### Searching over biaxial strain in the (010) plane for a target in-plane stress in Ti4V3MoN4 (Pmm2)

Our question: at what biaxial strain in the (010) plane does the in-plane stress of Ti4V3MoN4 (Pmm2) reach −16.7 GPa, within 1.0 GPa? We answer it with PET-MAD-S 1.6 calculations in UPET. The available settings are -3, -1.5, +1.5 and +3 %. No values in between can be computed here.

Run one, at +3 %, gives 12.4 GPa. We are too high at the moment. Recall that more stretching needs more tensile stress. This points us to −1.5 %, which gives −7.3 GPa. A linear estimate from the last two runs puts the target near −3.6 %. We take the closest setting we have, −3 %. The result is −16.1 GPa. This is within the tolerance, and the search ends. In total we made three runs.